At what pressure does the lattice parameter a of ScAg4 (I4/m) come to 6.423 Å within 0.007 Å? I determined this with PBEsol calculations in VASP. The available runs cover 0, 2, 4, 6 and 8 GPa and nothing in between.

Starting at 0 GPa, I obtain 6.524 Å. With the value too high, I used what is known from physics: pressure usually shortens the lattice parameters. That pointed me to 2 GPa, and the run gave 6.486 Å.

The linear estimate from the last two points is 5.3 GPa. I take 6 GPa as the nearest available setting. It gives 6.420 Å. That meets the target: at 6 GPa the value is 6.420 Å, reached after three runs.